Among 10 crystals of 5 elements, one with a band gap of 1.8 eV ± 0.1 eV is to be found. TASK calculations in GPAW are made for one candidate at a time. The crystal structures had been relaxed with PBE before these calculations.

The table below gives the known mean atomic mass of every candidate.

| candidate | mean atomic mass (u) |
|---|---|
| AlGaIn2As2P2 (Pm) | 67 |
| Ga4Tl4Te6SeS (Amm2) | 123 |
| ScBiSb2Te4Se2 (Pm) | 117 |
| Sc2BiSbTe4Se2 (Pm) | 109 |
| Mg2Zn2TeSe2S (Fmm2) | 62 |
| CaZrHfPbO6 (F-43m) | 61 |
| CaZrTiPbO6 (F-43m) | 48 |
| ZnBe2Cd4HgSe8 (Cm) | 85 |
| Mg2Zn2TeSe2S (P-42_1m) | 62 |
| BaSrZrTiO6 (Pmm2) | 46 |

Earlier results for crystals of 5 elements show that those with a higher mean atomic mass mostly have a smaller band gap. This was used to guide the choice of candidates.

A first calculation for BaSrZrTiO6 yields 3.4 eV. The value lies above the target, and a candidate with a higher mean atomic mass is taken: ZnBe2Cd4HgSe8 (85 u), which gives 1.8 eV. This crystal matches the target of 1.8 eV within the tolerance and is taken as the result of the search.